**Volume per atom of BaSrW2O8 (I-4) as a function of biaxial strain in the (001) plane**

At what biaxial strain in the (001) plane does the volume per atom of BaSrW2O8 (I-4) equal 15.486 Å³ to within 0.020 Å³? This is determined by PBEsol calculations in Quantum ESPRESSO 7.5. Runs can be performed at 0, +0.75, +1.5 and +2.25 %, and at no other setting.

The first run, at +0.75 %, gives 15.614 Å³. It is known that stretching a crystal usually gives it more volume. With the present value too high, the next run uses 0 % and gives 15.496 Å³. With this result the target of 15.486 Å³ is reached within the tolerance, and the search stops.